At which biaxial strain in the (111) plane does the mean nearest-neighbour distance of CdS (zinc blende) come to 2.5096 Å, within 0.0009 Å? This question is addressed by Stillinger-Weber calculations performed with LAMMPS. Runs are available exclusively at -1, 0, +1 and +2 %, and no intermediate settings were examined.

A first run is performed at +1 % and gives 2.5268 Å. The present value is too high. Because stretching a crystal usually moves its atoms apart, the appropriate next setting is 0 %, and this yields 2.5266 Å. Moving further in the same direction, to -1 %, is required, as the last step did not go far enough. The result is 2.5097 Å. As this matches 2.5096 Å within the tolerance, the procedure is complete after three runs.